At which biaxial strain in the (0001) plane does the mean nearest-neighbour distance of GaIn3Se3S (P3m1) reach 2.590 Å, within 0.001 Å? We answered this with calculations using PBE+D3(BJ) in GPAW 26.7.0. The available runs are restricted to -1.6, -0.8, 0, +0.8 and +1.6 %, and intermediate settings were not computed.

We started at 0 %, which gives 2.583 Å.

Given that stretching a crystal usually moves its atoms apart, a value that is too low points toward +0.8 %, and the run there gave 2.590 Å. The target, 2.590 Å, is thus reached within the tolerance after two runs, and the search ends.